Calculations with PW91 in VASP are used to locate the biaxial strain in the (0001) plane at which ZrTiS4 (P-3m1) has a minimum direct gap of 0.23 eV, within 0.01 eV. Structural relaxation preceded these calculations and was performed with r2SCAN+D3(BJ). Calculations are available only at -1.2, 0, +1.2 and +2.4 %.

A first calculation at +1.2 % yields 0.30 eV.
The value exceeds the target, but one run alone does not reveal the direction to go. A second run at -1.2 % gives 0.45 eV.
A straight line through the previous two results crosses the target at about +2.3 %. Taking the nearest available setting, +2.4 %, yields 0.23 eV.
This meets the target 0.23 eV within the tolerance, and no further run is needed.